### A search among crystals that contain selenium for a chosen density

Calculations with r2SCAN+rVV10 in VASP were made, one candidate at a time, to find which of 9 crystals that contain selenium reached a density of 6.04 g/cm³, within 0.10 g/cm³. The following table lists the known mean atomic mass of each candidate.

| candidate | structure | mean atomic mass (u) |
|---|---|---|
| CaSe | CsCl type | 60 |
| NbBSe4 | F-43m | 70 |
| WSe2 | P6_3/mmc | 114 |
| PtTeSe3 | cubic perovskite | 112 |
| ZnSe | zinc blende | 72 |
| SnSe2 | Pnnm | 92 |
| SnSe | Pnma | 99 |
| SbAsSe4 | P4/mmm | 85 |
| MgPb2Se3 | Cmmm | 113 |

The choice was guided by earlier results for crystals that contain selenium, in which a higher mean atomic mass mostly went with a higher density.

The search began with SbAsSe4, which gave 4.44 g/cm³. Since the result was too low, the next candidate was chosen with a higher mean atomic mass. This was PtTeSe3 (112 u), which gave 7.83 g/cm³. From the last two results, a straight line suggested a mean atomic mass of about 98 u. Among those left, SnSe was nearest at 99 u, and its result was 6.00 g/cm³. This crystal therefore matched the target of 6.04 g/cm³, and the search was complete after three runs.